### Finding the biaxial strain in the (11-20) plane that gives Si2GeN4 (R3m) the wanted density

Using VASP with LDA, I searched for the biaxial strain in the (11-20) plane at which the density of Si2GeN4 (R3m) comes to 4.748 g/cm³, within 0.010 g/cm³. Calculations were possible at 0, +1.2, +2.4 and +3.6 %, and at no other settings.

At 0 % the result is 5.048 g/cm³. The value so far is too high. Since stretching a crystal usually lowers its density, the next run goes to +1.2 %, which gives 4.950 g/cm³.

Drawing a straight line through the last two results puts the target near +3.7 %. I ran the nearest setting, +3.6 %, and got 4.755 g/cm³. That is within the tolerance, so the search stops here.